Search among 11 crystals that contain nitrogen for a density of 7.0 g/cm³, within 0.2 g/cm³. Method: PET-OMat-S in UPET, one candidate per run.

Candidates and their known mean atomic mass:

| candidate | structure | mean atomic mass (u) |
|---|---|---|
| Zr2NCl | P-6m2 | 58.0 |
| Y2PN | P4/mmm | 55.7 |
| HfGeSn2N4 | Cm | 68.1 |
| ZrTi4N5 | I4/mmm | 35.3 |
| YScN2 | Fd-3m | 40.5 |
| YScAl2N4 | Cmmm | 30.5 |
| Y2AlN3 | I4/mmm | 41.1 |
| Ta3WN4 | P-6m2 | 97.8 |
| TiWN2 | P-6m2 | 64.9 |
| ScHfN2 | P4/mmm | 62.9 |
| GeSn2N4 | R3m | 52.3 |

For crystals that contain nitrogen, earlier results indicate that mean atomic masses and densities mostly rise together. Candidates are chosen accordingly. The search begins with YScAl2N4, which gives 4.5 g/cm³. The value is too low. Y2AlN3, with a higher mean atomic mass of 41.1 u, comes next and gives 5.2 g/cm³. From a straight line through the last two points, the target corresponds to a mean atomic mass of about 68.4 u. HfGeSn2N4, at 68.1 u, comes nearest among those left and yields 7.1 g/cm³. With a target of 7.0 g/cm³, this crystal meets the criterion, and no further crystals are needed.